Question: at which share of Se replaced by S does the mean nearest-neighbour distance of ZrCdAu6Se6 (R3) reach 2.440 Å, within 0.007 Å? We answer this with PBEsol calculations in VASP 6.6.1. Only the settings 0, 33.3, 50, 83.3 and 100 % are available for runs.

The search begins at 83.3 %, with a result of 2.383 Å. We are below the target. With one point the direction is unclear, so the next run is at 50 %. It yields 2.437 Å. That is within the tolerance of the target. The search ends here.